**Looking through crystals of space group C2/m for a crystal of the right volume per atom**

Out of 11 crystals of space group C2/m, which one has a volume per atom of 13.3 Å³, to within 0.2 Å³? I calculated the candidates one by one with PBE+U in VASP 6.6.1.

As a guide, the mean atomic mass of all candidates is listed here.

| candidate | mean atomic mass (u) |
|---|---|
| Li4Co3BiO8 | 33.85 |
| Gd4Ni3C5 | 72.09 |
| FeAg2O2F | 53.76 |
| NaVSe2O8 | 29.99 |
| Ni2AgBiO4 | 62.28 |
| YMn6NiO12 | 33.46 |
| Na2Co2SeO6 | 30.80 |
| Li6Fe5CoO12 | 23.82 |
| Mg2Zn2FeO5 | 31.52 |
| TiCrBiO5 | 48.60 |
| Gd2DyGa9Au2 | 107.03 |

Earlier results for crystals of space group C2/m suggest that a higher mean atomic mass usually goes with a larger volume per atom, and we use that to guide the choice.

The first candidate, Gd2DyGa9Au2, gives 19.6 Å³. Too high, so the next choice is FeAg2O2F, whose mean atomic mass is lower at 53.76 u. The result is 12.9 Å³. A linear estimate based on the last two results points to a mean atomic mass of around 56.94 u. I took Ni2AgBiO4, whose mean atomic mass of 62.28 u is closest, and got 15.4 Å³. So the search stops here without a hit. From what we have computed and the rule we followed, the mean atomic mass of the wanted crystal should lie between 53.76 u and 62.28 u. None of the remaining untried candidates lies there, and the nearest value we found was 12.9 Å³, for FeAg2O2F.